### Change in volume per atom among point defects in crystals that contain antimony

Which of 9 point defects in crystals that contain antimony has a change in volume per atom of -1.7 %, within a tolerance of 0.2 %? To answer this, the change in volume per atom is computed for each candidate in turn with PET-OMAD-S in UPET.

The table below lists the distance to the site's neighbours of every candidate, taken from earlier calculations.

| candidate | crystal structure | defect | mean distance to neighbours (Å) |
|---|---|---|---|
| Al2Ga3Sb5 | I-4m2 | 4% Bi | 2.715 |
| Al2Ga3SbAs4 | R3m | Pb-doped, cell of 30 atoms | 2.730 |
| Cu3SbS4 | I-42m | 6.25% N | 1.962 |
| B2SbAs | P-4m2 | Ge-doped, cell of 32 atoms | 2.086 |
| In2SbAs | P-4m2 | Mg-doped, cell of 32 atoms | 2.693 |
| Bi2Sb2Te3Se3 | C2/m | I-doped, cell of 30 atoms | 3.186 |
| PdSb2 | Pa-3 | 6.25% Ge | 2.628 |
| LaPd2Sb2 | P4/nmm | 12.5% Ge | 2.479 |
| BiSb3Te5Se | P1 | I-doped, cell of 30 atoms | 3.270 |

The choice of candidates rests on earlier findings for point defects in crystals that contain antimony, according to which their distances to the site's neighbours and changes in volume per atom mostly increase together. The first calculation concerns Al2Ga3Sb5 with 4% Bi and yields a change in volume per atom of 0.4 %. The value lies above the target. The next candidate is therefore LaPd2Sb2 with 12.5% Ge, with a smaller distance to the site's neighbours of 2.479 Å, and its calculation yields -1.7 %. With this value the search is complete, as this crystal meets the requirement.